We search for the biaxial strain in the (0001) plane that gives SiC (wurtzite) a maximum zone-centre phonon frequency without LO shift of 844.93 cm⁻¹ within 2.00 cm⁻¹. The maximum zone-centre phonon frequency without LO shift is calculated with PBEsol in VASP. Only the settings -2, -1, 0, +1 and +2 % are available for calculation.

Run 1 is at 0 % and gives 825.78 cm⁻¹. Too low a value results. A second run at +2 % is made to find the direction and gives 809.55 cm⁻¹. The last two runs, joined by a straight line, point to about -2.4 %. The closest available setting, -2 %, gives 844.83 cm⁻¹. The deviation from 844.93 cm⁻¹ is within the tolerance. In total, the search took three runs.